## Finding a suitable formation energy among crystals that contain iron

One by one, 11 crystals that contain iron are calculated with PBE in the unnamed code, with the goal of finding a formation energy of -0.53 eV/atom within 0.06 eV/atom. As a starting point, the following table gives the mean nearest-neighbour distance of each candidate, taken from earlier calculations.

```
candidate,structure,mean nearest-neighbour distance (Å)
Fe3CoCuPd,Amm2,2.53
Li4Mn3FeAs4O16,Pm,1.84
Mn2FeO3,P-3m1,2.19
ZnFeC2O6,R-3,1.47
AlFe6AsN2,I-42m,2.00
ZnFeSn8,C222,2.72
CaFe2Se4,spinel,2.51
Fe2Pd3Pt3,Fmm2,2.71
TiFe2BiO6,R3,2.00
Al8Fe4CoNi3,Pm-3m,2.47
Fe7Co4Pd3,P4/mmm,2.53
```

Within crystals that contain iron, earlier results link a larger mean nearest-neighbour distance to a higher formation energy in most cases, which offers a guide for the search.

1. The first candidate is Fe7Co4Pd3, and its formation energy comes out as -0.04 eV/atom.
2. As the value is too high, the next candidate should have a smaller mean nearest-neighbour distance. For Mn2FeO3, with 2.19 Å, the calculation gives -1.12 eV/atom.
3. Drawing a straight line through the two most recent results, the target corresponds to a mean nearest-neighbour distance of roughly 2.38 Å. Of the candidates left, Al8Fe4CoNi3 (2.47 Å) is nearest, and its result is -0.50 eV/atom.

Since this result falls within the tolerance, this is the crystal that was sought, found after three runs.